## Al4As3P (Pmm2): setting the mean nearest-neighbour distance by varying the biaxial strain in the (001) plane

For Al4As3P (Pmm2), the biaxial strain in the (001) plane is sought at which the mean nearest-neighbour distance comes to 2.431 Å (within 0.001 Å). Calculations with PBEsol in GPAW 26.7.0 were used for this. Runs can only be performed at the following settings: 0, +0.75, +1.5 and +2.25 %.

Starting at 0 %, the result is 2.419 Å.

The value so far is too low. Since stretching a crystal usually moves its atoms apart, the next run uses +1.5 %, which gives 2.431 Å.

This falls within the tolerance, so the search is complete after two runs.